## A target minimum optical phonon frequency among crystals of space group Pm

Using PET-OMat-S in UPET 0.3.1, we go through 12 crystals of space group Pm one at a time, looking for a minimum optical phonon frequency of 205.6 cm⁻¹ within 4.0 cm⁻¹. The table lists the bulk modulus of each candidate, as known from earlier calculations.

| candidate | bulk modulus (GPa) |
|---|---|
| Pd4Pt2SiGe2 | 163.1 |
| Pd8Si7Ge | 140.0 |
| ZrHfV2Si4 | 155.5 |
| HfTiNb2Si4 | 167.1 |
| Mg2BeCd2HgSe6 | 47.0 |
| YAlIn2N4 | 126.1 |
| CoNi3Si2Ge2 | 156.5 |
| Mn3CoB4 | 248.4 |
| NiPtGe | 149.7 |
| ZrTi3Si2Ge2 | 133.2 |
| Co4SiGe3 | 157.5 |
| CoPd3Si2Ge2 | 140.8 |

Earlier results for crystals of space group Pm show that those with a higher bulk modulus mostly have a higher minimum optical phonon frequency. We use this to guide the choice.

We begin with HfTiNb2Si4, which gives 137.7 cm⁻¹.

Since the result is below the target, we pick Mn3CoB4, with a higher bulk modulus of 248.4 GPa. Result: 203.4 cm⁻¹.

That matches 205.6 cm⁻¹ within the tolerance, so this crystal is our answer.